**Searching crystals of space group Pmc2_1 for a target Young's modulus**

To find which of 11 crystals of space group Pmc2_1 reaches a Young's modulus of 62 GPa within 7 GPa, the candidates are calculated one after another with UPET 0.3.1 at the PET-MAD-S 1.6 level. Earlier calculations provide the volume per atom for every candidate, as summarised below.

| candidate | volume per atom (Å³) |
|---|---|
| PdPtSi2 | 14.9 |
| Pd2SiGe | 15.5 |
| ZrHfSi2 | 17.3 |
| Na2SrCdSb2 | 29.4 |
| CdZnS2 | 22.3 |
| HfPtSi2 | 16.3 |
| Al2PN | 14.8 |
| Ga2PN | 15.4 |
| In2PN | 20.1 |
| Cs2Pb2I3Br3 | 42.6 |
| ScHfB2 | 13.1 |

The choice of candidates was guided by earlier results for crystals of space group Pmc2_1, in which a larger volume per atom is mostly accompanied by a lower Young's modulus. The first candidate is Ga2PN, whose Young's modulus comes out as 174 GPa. As the result exceeds the target, the search turns to a crystal with a larger volume per atom, namely Na2SrCdSb2 (29.4 Å³), and obtains 40 GPa. As the result falls short of the target, the search turns to a crystal with a smaller volume per atom, namely CdZnS2 (22.3 Å³), and obtains 60 GPa. The crystal thus satisfies the requirement, and the search concluded after three runs.